# In search of the right thickness of a film with (110) faces: the work function of CdS (rock salt)

At which thickness of a film with (110) faces does the work function of CdS (rock salt) come to 4.914 eV, within 0.010 eV? I tried to answer this with PBEsol calculations in VASP. The settings available to me were limited to 5.7, 9.5, 13.4 and 17.2 Å.

I started at 17.2 Å and got 5.108 eV. At the edge of the available range, the first setting gives a value above the target. The search is thus restricted to one side. Setting 13.4 Å is tried next and yields 5.083 eV.

Right direction, not far enough. The next run, at 9.5 Å, gives 4.997 eV. That step went the right way but not far enough, so I went further, to 5.7 Å. It gives 4.910 eV. This falls within the tolerance, and I stopped there.

The following table collects each of the runs mentioned so far, from first to last.

```
thickness (Å)	work function (eV)
17.2	5.108
13.4	5.083
9.5	4.997
5.7	4.910
```